### Searching crystals that contain nitrogen for a crystal with a given elastic constant C44

Which of 14 crystals that contain nitrogen has an elastic constant C44 of 89.73 GPa, within 5.00 GPa? We calculate the elastic constant C44 one candidate at a time with MACE-MPA-0 in MACE.

For each candidate, the formation energy is already known from earlier calculations:

```
candidate,formation energy (eV/atom)
AlGa7As6N2 (R3m),-0.234
Al4InN5 (R-3m),-0.877
Ta5NbN6 (P-62m),-1.025
TaCrWN3 (P3m1),-0.548
Sc4C3N (Pm-3m),-0.592
TiTaNb2N4 (R-3m),-1.175
V5CN4 (R-3m),-0.921
ZrTiN2 (P4/mmm),-1.679
ZrWN (P3m1),-0.665
Al3PN2 (P3m1),-0.955
Zr5C2N3 (R-3m),-1.446
In8As4P3N (R3m),-0.138
HfTiNbN3 (I4mm),-1.516
Ni8CN (P4/mmm),0.105
```

Earlier results for crystals that contain nitrogen show that those with a higher formation energy mostly have a lower elastic constant C44, and this guides the choice.

First we calculate Al3PN2 and obtain 62.38 GPa. The result is too low, so we move to a crystal with a lower formation energy: TiTaNb2N4, with -1.175 eV/atom. It gives 150.54 GPa. By linear estimate from the last two results, the target lies near a formation energy of -1.023 eV/atom. The closest remaining candidate, Ta5NbN6 at -1.025 eV/atom, gives 91.83 GPa. This crystal is the one the search looks for, so it ends here.